The aim is to find the pressure that brings the mean nearest-neighbour distance of LuNbO4 (P-4m2) to 2.0628 Å, with a tolerance of 0.0006 Å. Runs were done with r2SCAN in VASP 6.6.1. Calculations can be carried out at 0, 4, 8, 12 and 16 GPa only.

The initial run was done at 0 GPa and yields 2.0712 Å. The value so far is too high. Since pressure usually brings the atoms closer together, the next run uses 4 GPa, which gives 2.0680 Å. A linear estimate from the last two runs puts the target at about 10.5 GPa. The closest setting available, 12 GPa, was used and gives 2.0624 Å. With this, the tolerance is satisfied and the search was stopped.

For reference, the complete set of runs is given below, in the order in which they were performed.

| pressure (GPa) | mean nearest-neighbour distance (Å) |
|---|---|
| 0 | 2.0712 |
| 4 | 2.0680 |
| 12 | 2.0624 |